# Tuning the mean nearest-neighbour distance of Sb2S2O (single layer) by share of Sb replaced by Bi

Using VASP 6.6.1 with r2SCAN, we change the share of Sb replaced by Bi for Sb2S2O (single layer) until its mean nearest-neighbour distance lies within 0.0050 Å of 2.3274 Å. Runs can be done only at 0, 25, 50, 75 and 100 %.

Starting point: 0 %, giving 2.2745 Å. Since the first run, at an extreme setting, came out too low, the search can only move in one direction. 25 % is next and yields 2.3097 Å.

The change helped but was not enough. At 75 %, further along, the result is 2.3461 Å. A straight line through the last two results points to roughly 49 %. We take 50 %, the nearest setting available, and get 2.3279 Å. The result is close enough to 2.3274 Å, and the search ends here.